### Search for a target effective electron mass among crystals of three elements

Which of 16 crystals of three elements has an effective electron mass of 0.354 mₑ, within 0.020 mₑ? To answer this, the effective electron mass is calculated for one candidate at a time with LDA in GPAW 26.7.0.

Each candidate's minimum direct gap, from earlier calculations, appears in the table below.

```
candidate  structure  minimum direct gap (eV)
Zn5HgS6         P3m1                     0.92
CaZn2O3         P3m1                     1.24
Ga2HgTe4         I-4                     0.78
InTl2I3         Cmmm                     1.08
GeSiC2          P3m1                     3.07
Sc2SeO2        I-4m2                     0.79
Mg2PCl         P-6m2                     1.07
AlIn2As3        Imm2                     0.34
KLaTe2          R-3m                     1.93
BeMoO4         F-43m                     4.47
InCuO2          R-3m                     0.89
MgZnSe2       P6_3mc                     1.57
AlInP2           R3m                     1.60
LiBiSe2         R-3m                     0.80
Mg3BN3        P4/mmm                     0.49
Al2Si2O7       Fd-3m                     4.30
```

Earlier results for crystals of three elements show that those with a larger minimum direct gap mostly have a larger effective electron mass, and this guides the choice. Calculation begins with AlInP2, which gives 0.324 mₑ. This is too low, so a crystal with a larger minimum direct gap comes next: GeSiC2, whose minimum direct gap is 3.07 eV. It gives 0.330 mₑ. A larger minimum direct gap is needed after this low result, and Al2Si2O7, at 4.30 eV, is calculated next, giving 0.380 mₑ. The search ended without a match. Based on the results gathered and the rule that guided the search, the wanted crystal was expected to have a minimum direct gap between 3.07 eV and 4.30 eV, yet none of the untried candidates fell within that range. The closest result was that of GeSiC2, at 0.330 mₑ.